The task is to find the biaxial strain in the (0001) plane at which Sc4In3N7 (R-3m) has a density of 5.99 g/cm³, to within 0.02 g/cm³. The calculations use PBE in Quantum ESPRESSO. Keep in mind that runs exist only for -2, -1, 0, +1 and +2 %, so the answer must be one of these settings.

Run one is made at −2 %. It gives 6.28 g/cm³. The value so far is too high. Since stretching a crystal usually lowers its density, the next setting to try is 0 %, which gives 6.09 g/cm³. A linear estimate from the last two results puts the target near +1.1 %. We run the closest available setting, +1 %, and obtain 6.00 g/cm³. This is within the tolerance, so the search ends here.

Each run mentioned above appears in the table below, listed in the order of execution.

```
strain (%),density (g/cm³)
-2,6.28
0,6.09
1,6.00
```